**On the choice of share of Ti replaced by V that gives TiFe (CsCl type) a desired c-axis product of resistivity and mean free path**

The question here is at which share of Ti replaced by V the c-axis product of resistivity and mean free path of TiFe (CsCl type) reaches 5.7 ×10⁻¹⁶ Ω m², within 0.7 ×10⁻¹⁶ Ω m², and calculations with PBEsol in VASP are used to answer it. Runs are possible at no settings other than 0, 33.3, 66.7 and 100 %, so the question can be answered only to within the spacing of this set.

We begin at 0 %, where the calculation gives 19.6 ×10⁻¹⁶ Ω m². The search began at an end of the available settings, where the result proved too high. With every remaining option on the opposite side, the natural next step was 66.7 %, and it produced 7.7 ×10⁻¹⁶ Ω m². The direction was right but the step too small, so the next run is made further on, at 100 %, and gives 5.3 ×10⁻¹⁶ Ω m². The result falls within the tolerance of the target, and the search is complete after three runs.

Taken together, the runs form the sequence set out in the following table.

```json
[
  {"share replaced (%)": 0, "c-axis product of resistivity and mean free path (×10⁻¹⁶ Ω m²)": 19.6},
  {"share replaced (%)": 66.7, "c-axis product of resistivity and mean free path (×10⁻¹⁶ Ω m²)": 7.7},
  {"share replaced (%)": 100, "c-axis product of resistivity and mean free path (×10⁻¹⁶ Ω m²)": 5.3}
]
```